Finding the biaxial strain in the (001) plane that gives Zr2Ti3N5 (I4/mmm) a target volume per atom

The aim of this search is to find the biaxial strain in the (001) plane at which the volume per atom of Zr2Ti3N5 (I4/mmm) reaches 10.87 Å³, within 0.03 Å³. Each run is a PET-MAD-S 1.6 calculation in UPET. The set of settings for which runs can be carried out is fixed to -1.5, -0.75, 0, +0.75 and +1.5 %.

A first run is made at 0 %. It gives 10.74 Å³. The next setting follows from the fact that stretching a crystal usually gives it more volume. Since the value so far is too low, the run is made at +1.5 %, and the result is 10.99 Å³. A linear estimate from the last two results places the target near +0.78 %. The next run is therefore at +0.75 %, the closest setting available, and it gives 10.87 Å³. The search is complete after three runs, because this value is within the tolerance.

Each run mentioned above is summarised in the table that follows, in the order it was made.

| strain (%) | volume per atom (Å³) |
|---|---|
| 0 | 10.74 |
| 1.5 | 10.99 |
| 0.75 | 10.87 |